Target: a density of 12.312 g/cm³ for InPd3 (Cu3Au type), within 0.090 g/cm³, reached by adjusting the share of In replaced by Pb. Method: LDA, in VASP 6.6.1. The possible settings for a run are limited to 0, 25, 50, 75 and 100 %, so the answer has to be found among these values.

We begin at 50 %, which yields 12.723 g/cm³. The result exceeds the target. With only one run the direction is unclear, so 75 % is tried as a second point and gives 13.166 g/cm³.

From the last two results a linear estimate of 27 % follows. The nearest available setting to this is 25 %, which gives 12.270 g/cm³. With this the target of 12.312 g/cm³ is met within the tolerance, and the search is complete.